Finding the pressure that gives HgF (I4/mmm) the wanted minimum direct gap

Question: which pressure brings the minimum direct gap of HgF (I4/mmm) to 4.228 eV, within 0.008 eV? We use evGW0@PBEsol calculations in VASP to find out. Structure relaxation was a separate step. It used another method, HSE06+D3. Only the settings 0, 0.5, 1 and 1.5 GPa can be used for the runs.

The first run is at 1.5 GPa. It gives 4.062 eV. The result of the first run, at an end setting, is too low. This leaves settings on one side only. So 0.5 GPa is the next choice. It gives 4.169 eV. We draw a straight line through the last two results. It meets the target at about -0.05 GPa. We run at 0 GPa, the closest setting we have, and get 4.229 eV. We are close enough to 4.228 eV now, so we stop. In total we made three runs.